Calculations with r2SCAN in the unnamed code are used to find which of 12 crystals that contain gallium has a volume per atom of 11.316 Å³, within 0.600 Å³. They are made for one candidate at a time. The table below gives the mean atomic mass of each candidate, which is known beforehand.

| candidate | structure | mean atomic mass (u) |
|---|---|---|
| Ga2O3 | P-4m2 | 37.49 |
| GaSe | rock salt | 74.35 |
| GaTe | rock salt | 98.66 |
| Ga5CuSe8 | F-43m | 74.57 |
| Al3GaInAs5 | R3m | 64.01 |
| Sc2Al2Ga2InN7 | Imm2 | 35.44 |
| Y2ScGaN4 | Cm | 43.56 |
| GaAgO2 | P6_3/mmc | 52.40 |
| Zn2GaIn3O8 | R-3m | 48.07 |
| AlGaBSb3 | Imm2 | 78.80 |
| ScGa3O6 | R3 | 35.01 |
| AlGa3Sb3P | Pmm2 | 79.05 |

In earlier results for crystals that contain gallium, the crystals whose mean atomic mass is higher mostly have a volume per atom that is larger. This trend guides the choice.

First we calculate GaTe, which gives 25.157 Å³.

This is too high, so the next candidate should have a lower mean atomic mass: GaAgO2, with a mean atomic mass of 52.40 u. It gives 11.968 Å³.

A straight line through the last two results puts the target at a mean atomic mass of about 50.11 u. Of the remaining candidates, Zn2GaIn3O8 comes nearest, at 48.07 u, and it gives 12.105 Å³.

Against expectation, Zn2GaIn3O8 ends up further from the target. The mean atomic mass is a guide, not a law, and the search continues. Since the value is too high, the next candidate is Ga2O3, with a lower mean atomic mass of 37.49 u. Its result is 11.193 Å³.

This crystal satisfies the search, which ends here after four runs.